The aim is to find the volume per atom that brings the pressure of V (bcc) to 8 GPa, with a tolerance of 1 GPa. Runs were done with RPBE in the unnamed code. Runs can only be performed at the following settings: 12.701, 13.253, 13.686 and 14.91 Å³.

The initial run was done at 12.701 Å³ and yields 17 GPa.

The value so far is too high. Since a smaller volume means a higher pressure, the next run uses 13.253 Å³, which gives 8 GPa. The result is close enough to the target of 8 GPa, and two runs were needed in total.